Among 10 crystals that contain silicon, I searched for one with a mean nearest-neighbour distance of 2.62 Å, within 0.04 Å. The calculations used BLYP in VASP 6.6.1, one candidate per run.

For all candidates, the mean atomic mass is known beforehand:

```
candidate,mean atomic mass (u)
Zr3Si3N8 (R-3m),33.57
SnSiO4 (F-43m),35.13
WSiAs (P4/nmm),95.62
Zr2TiSi2 (P4/mbm),57.30
ZrTiSi (P-62m),55.73
HfSiO4 (F-43m),45.10
MgSiP2 (I-42d),28.58
SiGe (zinc blende),50.36
SiO2 (P6_222),20.03
ZrSi2O6 (C222),27.04
```

Earlier results tell us something about crystals that contain silicon. When the mean atomic mass is higher, the mean nearest-neighbour distance is mostly larger too. I relied on that.

The search began with SiGe. That gives 2.47 Å. That is too low. So the next candidate has a higher mean atomic mass: Zr2TiSi2, at 57.30 u. It gives 2.63 Å. So this is the crystal that meets 2.62 Å.